**Band gap of SrO (rock salt) as a function of thickness of a film with (001) faces**

The task is to find the thickness of a film with (001) faces at which the band gap of SrO (rock salt) reaches 3.810 eV, within 0.003 eV. HSE06@PBE calculations in GPAW 26.7.0 provide the answer. Before these runs, PBE relaxes each crystal structure. The setup permits calculations at 7.8, 10.4, 13 and 15.6 Å and at no other settings.

A first calculation at 7.8 Å returns 3.732 eV. Because the first run sits at an end of the range and falls short, the search continues on the one remaining side. Setting 13 Å follows and yields 3.810 eV. That meets the target of 3.810 eV within the tolerance, and the search stops.